To find at which strain along [010] under uniaxial stress the band gap of Sb2Se3 (Pnma) comes to 0.69 eV, within 0.01 eV, we ran calculations with PBE+D3(BJ) in GPAW 26.7.0. The available settings are limited to -3, -2, -1 and 0 %, and no runs are possible between or beyond them.

A first run at 0 % gives 0.82 eV.

The starting setting sat at the edge of what is available, and the value it produced is too high. That leaves only settings on one side. Running -2 % next gives 0.70 eV.

This is within the tolerance, so the search ends here after two runs.